The search covers 15 crystals that contain hafnium. Target: a volume per atom of 15.495 Å³, tolerance 0.600 Å³. Each candidate is calculated separately with r2SCAN in the unnamed code.

The table below gives the mean atomic mass of every candidate, which is known beforehand.

| candidate | mean atomic mass (u) |
|---|---|
| HfSnO4 (I4_1/a) | 60.2 |
| Hf6TaC4N3 (R3m) | 95.9 |
| HfSnSe4 (Imma) | 102.2 |
| HfGaNi (P-62m) | 102.3 |
| HfSi3C4 (P3m1) | 38.8 |
| Hf2Ti2NbN5 (Imm2) | 61.6 |
| HfTiSi3Ge (C2) | 63.9 |
| HfTi2Nb3C5N (Cm) | 52.3 |
| ZrHf2TiO8 (Pmm2) | 52.0 |
| HfAlCN (R3m) | 57.9 |
| HfSnO4 (Pmmn) | 60.2 |
| HfTi2CN2 (I4/mmm) | 52.4 |
| HfTa2C3 (I4/mmm) | 96.1 |
| BaHfV2O7 (Imma) | 48.2 |
| Zr3HfPb8 (Cm) | 175.8 |

Among crystals that contain hafnium, mean atomic mass and volume per atom mostly rise together in earlier results: a higher mean atomic mass goes with a larger volume per atom. The search uses this.

The first candidate is Zr3HfPb8, with a volume per atom of 25.330 Å³.

The result is above the target, so the next candidate has a lower mean atomic mass: HfGaNi, at 102.3 u. It gives 15.165 Å³.

The target of 15.495 Å³ is met by this crystal, and the search stops here.